Calculations with PBE in VASP 6.6.1, one candidate at a time, should find which of 13 crystals of space group P4/mmm has a density of 5.323 g/cm³ within 0.300 g/cm³.

The known mean atomic mass of all candidates appears in the following table.

```
candidate  mean atomic mass (u)
BF                        14.90
Ba3Mo                    126.98
KTaH6                     28.26
CaF2                      26.02
Li2Al3H9                   7.42
Y2TaN3                    66.80
Y2Be2Pb                   80.61
PrOs4B                   152.11
PbAs                     141.06
RuSi6                     38.51
ScInTeSe                  91.59
CaZr                      65.65
Al5Co2Ni3                 42.89
```

Earlier results for crystals of space group P4/mmm guide the search. In these crystals, the density is mostly higher when the mean atomic mass is higher. We begin with PbAs and obtain 8.992 g/cm³. This is too high, so the next candidate has a lower mean atomic mass: ScInTeSe, with 91.59 u. It gives 5.758 g/cm³. Joining the last two results by a straight line, we expect the target at a mean atomic mass of about 84.94 u. Y2Be2Pb, at 80.61 u, lies nearest and gives 5.858 g/cm³. The value for Y2Be2Pb moves the wrong way. Clearly the mean atomic mass is not all that counts. A lower mean atomic mass should bring the value down, so we try Y2TaN3 (66.80 u) and find 5.180 g/cm³. With this result, the search has found the crystal it needs.